For 12 films that contain germanium, the task is to find one whose work function equals 4.513 eV within 0.040 eV, by calculating the work function of single candidates in the unnamed code with PBEsol.

Values of mean nearest-neighbour distance from earlier calculations are given for all candidates in the following table.

\begin{tabular}{lrrr}
\hline
candidate & crystal structure & film & mean nearest-neighbour distance (Å) \\
\hline
Ni4SiGe(100) & Pmn2\_1 & 7.5 Å & 2.335 \\
Si3Ge3Sn2C2(11-20) & R3m & 5.6 Å & 2.144 \\
NiPdGe2(010) & Pmc2\_1 & 18.0 Å & 2.395 \\
TaSi3Ge2C2(11-20) & P3m1 & 6.7 Å & 2.025 \\
TiSiGe(110) & F222 & 4.2 Å & 2.495 \\
FeGe(001) & P2\_13 & 6.9 Å & 2.355 \\
HfPtGe2(100) & Pmn2\_1 & 7.6 Å & 2.595 \\
CaMgSi2Ge2(11-20) & R3m & 5.8 Å & 2.553 \\
TaGe2(0001) & P6\_222 & 4.5 Å & 2.627 \\
Y2Ni2Ge(100) & – & 8 Å, Ni at the surface & 2.546 \\
Al6Rh5Ru5Ge4(110) & – & 10 Å, Ge at the surface & 2.550 \\
CoIrSiGe(100) & P2\_1 & 9.2 Å & 2.315 \\
\hline
\end{tabular}

For films that contain germanium, earlier results indicate that the work function is mostly smaller where the mean nearest-neighbour distance is larger. The candidates are chosen on this basis.

A first calculation for TiSiGe(110) gave a work function of 3.858 eV.

As the last result is too low, Si3Ge3Sn2C2(11-20), with a smaller mean nearest-neighbour distance (2.144 Å), was calculated next and gave 4.690 eV.

As the last result is too high, CoIrSiGe(100), with a larger mean nearest-neighbour distance (2.315 Å), was calculated next and gave 4.675 eV.

Since the value was above the target, NiPdGe2(010) was tried next, with a larger mean nearest-neighbour distance of 2.395 Å. The result was 4.377 eV.

A straight line through the last two results put the target at a mean nearest-neighbour distance of about 2.358 Å. Of the remaining candidates, FeGe(001) came nearest (2.355 Å) and gave 4.496 eV.

The target of 4.513 eV is thereby met within the tolerance, and this crystal is identified as the one sought.